The aim is to find the share of Sb replaced by As at which the lattice parameter a of AlGa5Sb6 (C222) reaches 5.8288 Å, within 0.0200 Å. Calculations with r2SCAN in VASP are used to answer this. The choice is limited to 0, 33.3, 66.7, 83.3 and 100 %, because runs were possible only at these settings.

Starting at 33.3 % gives a value of 5.9907 Å. Too high so far, and with only one run the direction is not known. A second run at 83.3 % gives 5.7503 Å. The last two runs give a linear estimate of about 67 %. The nearest setting to this is 66.7 %, where the result is 5.8325 Å. This is within the tolerance, so the search ended after three runs.